# Finding the thickness of a film with (10-11) faces that gives Zr3O2 (R-3c) a set density of states near the Fermi level

At which thickness of a film with (10-11) faces would the density of states near the Fermi level of Zr3O2 (R-3c) come to 0.68 states/eV per atom, within 0.01 states/eV per atom? We answered this with r2SCAN runs in VASP. The search was limited to the settings for which runs were possible, namely 6.9, 9.2, 11.5 and 13.8 Å.

The first run, at 9.2 Å, gave 0.55 states/eV per atom. As the value was too low and the direction unclear, we made a second run at 6.9 Å. The result was 0.68 states/eV per atom. This met the target of 0.68 states/eV per atom within the tolerance after two runs in total.